**Choosing among crystals that contain zirconium by their minimum direct gaps**

We search 9 crystals that contain zirconium for a minimum direct gap of 5.5 eV, allowing 0.1 eV. The candidates are calculated one after another with G0W0@LDA, using ABINIT. These calculations use structures that had already been relaxed with LDA.

Each candidate's mean atomic mass is already available, as the table shows.

```
candidate                  mean atomic mass (u)
SrZrO3 (cubic perovskite)                 45.37
ZrO2 (fluorite)                           41.07
ZrSiO4 (Cmmm)                             30.55
ZrTiO4 (P-4m2)                            33.85
ZrO2 (P4_2/nmc)                           41.07
ZrGeO4 (P-4m2)                            37.98
ZrHfO4 (P-4m2)                            55.62
ZrTiO4 (Cmmm)                             33.85
BaZrO3 (cubic perovskite)                 55.31
```

In crystals that contain zirconium, as earlier results show, the minimum direct gap is mostly larger where the mean atomic mass is higher. This points to which candidate to take. The first candidate is ZrSiO4, with a minimum direct gap of 3.4 eV. Since the value is too low, we choose SrZrO3, whose mean atomic mass is higher, at 45.37 u. Its result is 5.6 eV. This crystal meets the target of 5.5 eV within the tolerance, so it is the one we wanted.